Here the target is a lattice parameter c of 6.5056 Å for NiCuIr (P3m1), within 0.0100 Å, and the quantity we vary is the share of Ni replaced by Pt. Calculations are done with PET-OMat-S in UPET. Keep in mind that calculations are available only at 0, 33.3, 66.7 and 100 %, so the answer has to be one of these settings.

Starting at 0 %, we find 6.2862 Å. A value that is too low at an extreme setting leaves only one direction open. Accordingly, 66.7 % was examined next, and it gave 6.5120 Å. That is within the tolerance, which ends the search after two runs.